# A target band gap among crystals that contain magnesium

The question was which of 12 crystals that contain magnesium reaches a band gap of 1.7 eV within 0.1 eV, and we answered it by calculating one candidate at a time with PBE0@PBE in GPAW 26.7.0. All structures were relaxed with PBEsol before these calculations.

We already had the mean atomic mass of each candidate, listed here.

```json
[
  {"candidate": "MgZnCd2Te2Se2", "structure": "P1", "mean atomic mass (u)": 91.0},
  {"candidate": "Mg6P3Br2Cl", "structure": "R32", "mean atomic mass (u)": 36.2},
  {"candidate": "Mg2Hg3Te5", "structure": "Imm2", "mean atomic mass (u)": 128.8},
  {"candidate": "MgZn3Te2SeS", "structure": "Pm", "mean atomic mass (u)": 73.3},
  {"candidate": "MgSnO2", "structure": "P2_1/m", "mean atomic mass (u)": 43.8},
  {"candidate": "MgZn2O3", "structure": "C2", "mean atomic mass (u)": 33.8},
  {"candidate": "Mg2ZnCdS4", "structure": "P3m1", "mean atomic mass (u)": 44.3},
  {"candidate": "MgZn3O4", "structure": "Amm2", "mean atomic mass (u)": 35.6},
  {"candidate": "MgAl4CdO8", "structure": "F-43m", "mean atomic mass (u)": 26.6},
  {"candidate": "Mg2ZnO3", "structure": "P-3m1", "mean atomic mass (u)": 27.0},
  {"candidate": "MgCdSeS", "structure": "Pmm2", "mean atomic mass (u)": 61.9},
  {"candidate": "MgCN2", "structure": "R-3m", "mean atomic mass (u)": 16.1}
]
```

For crystals that contain magnesium, earlier results show a smaller band gap mostly where the mean atomic mass is higher, so this trend guides the search. The search began with MgZnCd2Te2Se2, with a result of 2.6 eV. Since the result is too high, we chose Mg2Hg3Te5, whose mean atomic mass is higher at 128.8 u, and obtained 1.7 eV. This lies within the tolerance around the target of 1.7 eV, so this crystal is the one sought, found after two runs.